**Determination of the biaxial strain in the (10-10) plane yielding a specified density for WB2 (P6_3/mmc)**

A density of 12.902 g/cm³, within 0.020 g/cm³, was sought for WB2 (P6_3/mmc) by varying the biaxial strain in the (10-10) plane. All runs were performed with r2SCAN in GPAW. Calculations can be performed only at the following settings: -2.4, -1.6, -0.8 and 0 %.

The search was begun at 0 %, where 12.456 g/cm³ was obtained. Because stretching a crystal usually lowers its density, a value that is too low indicates on which side the next setting should lie. Accordingly, −0.8 % was tried, with a result of 12.605 g/cm³. By a linear estimate, the target is reached at about −2.39 %. The run at the nearest setting, −2.4 %, yielded 12.905 g/cm³. As this falls within the tolerance, no further settings were examined.